Matching a target formation energy among crystals that contain tantalum

We search 16 crystals that contain tantalum for one with a formation energy of -3.095 eV/atom within 0.100 eV/atom, calculating the formation energy with SevenNet-l3i5 in SevenNet for one candidate at a time.

Each candidate's mean atomic mass, known in advance, appears in the table below.

| candidate | mean atomic mass (u) |
|---|---|
| TaGaO4 (Cmc2_1) | 52.44 |
| HfTaC2 (P-3m1) | 95.87 |
| Sc2TaNbO8 (P1) | 40.98 |
| TaAgRu2 (Heusler) | 122.74 |
| KLiTaNbO6 (F-43m) | 41.59 |
| KLiTa2O6 (Fm-3m) | 50.39 |
| HfTaSiC (R3m) | 99.88 |
| TaNbCrC3 (I4mm) | 60.31 |
| Ta2RuRe (Heusler) | 162.29 |
| Ta2S5 (Cmmm) | 74.60 |
| TaC (rock salt) | 96.48 |
| TaMoC2 (P-3m1) | 75.23 |
| TaNbN2 (P4/mmm) | 75.47 |
| TaWC (R3m) | 125.60 |
| Ta9FeCoS6 (P-6) | 113.86 |
| TiTaMoSi6 (P2) | 54.81 |

Earlier results for crystals that contain tantalum show that those with a higher mean atomic mass mostly have a higher formation energy, and this trend guides the choice among the candidates. The first candidate, HfTaSiC, gives -0.701 eV/atom. Being above the target, this points to a crystal with a lower mean atomic mass, and KLiTaNbO6, at 41.59 u, yields -2.492 eV/atom. This is too high, so we turn to a crystal with a lower mean atomic mass: Sc2TaNbO8, with 40.98 u, gives -3.061 eV/atom. This crystal therefore matches the target of -3.095 eV/atom, and the search stops after three runs.